Which of 12 crystals that contain fluorine has a minimum direct gap of 3.54 eV, within 0.20 eV? The minimum direct gap is calculated for one candidate at a time with HSE06 in the unnamed plane-wave code. Before these calculations, the structures had been relaxed with r2SCAN, which is a different method. For every candidate, the mean atomic mass is already known. It is listed in the table below.

| candidate | structure | mean atomic mass (u) |
|---|---|---|
| In2CdF4 | I4/mmm | 60 |
| RbZnF3 | cubic perovskite | 42 |
| BaF2 | P-62m | 58 |
| ZrSF2 | P4/mmm | 40 |
| ZrZnF6 | R-3 | 34 |
| SrF2 | P-62m | 42 |
| CaF2 | P-62m | 26 |
| ZnAgF3 | cubic perovskite | 46 |
| CdF2 | fluorite | 50 |
| MgF2 | fluorite | 21 |
| TiZnF6 | R-3 | 28 |
| ZnIn2F4 | I4/mmm | 53 |

For crystals that contain fluorine, earlier results give a useful rule: when the mean atomic mass is higher, the minimum direct gap is mostly smaller. The choice below follows this rule.

1. The first candidate is CaF2. Its minimum direct gap comes out as 9.37 eV.
2. To lower the result, we choose a higher mean atomic mass. The candidate BaF2 (58 u) gives 8.42 eV.
3. Too high. Following the rule of thumb, we pick In2CdF4, with a higher mean atomic mass of 60 u. The result is 3.58 eV.

This result is within the tolerance, so this is the crystal being sought.